The search is for a crystal among 11 crystals of three elements whose maximum zone-centre phonon frequency without LO shift is 178.3 cm⁻¹ within 30.0 cm⁻¹. Calculations with SevenNet-0 in SevenNet 0.13.0 are done for one candidate at a time.

From earlier calculations, mean nearest-neighbour distance is available for every candidate and is given in the table below.

| candidate | structure | mean nearest-neighbour distance (Å) |
|---|---|---|
| Mg2Cu3O5 | I-4m2 | 1.97 |
| HfSn3S8 | P-4m2 | 2.48 |
| ZrWN2 | P3m1 | 2.22 |
| Zn5HgO6 | P3m1 | 2.02 |
| Ru2SiGe | Heusler | 2.60 |
| Hf2AlN | R-3m | 2.42 |
| Ca2PbH6 | P-3m1 | 2.33 |
| Ni3RuSi4 | R3 | 2.38 |
| Sb4Te3Se3 | C2/m | 2.90 |
| AlInO3 | I4/mcm | 1.96 |
| Ni2PdPt | P2/m | 2.63 |

Among crystals of three elements, maximum zone-centre phonon frequency without LO shift mostly falls as mean nearest-neighbour distance rises according to earlier results. This trend was used to pick the next candidate.

A first calculation for ZrWN2 yields 714.1 cm⁻¹. Too high a value is obtained, so the search moves to a larger mean nearest-neighbour distance. Sb4Te3Se3, at 2.90 Å, gives 168.2 cm⁻¹. The result lies within tolerance, so this is the crystal being searched for.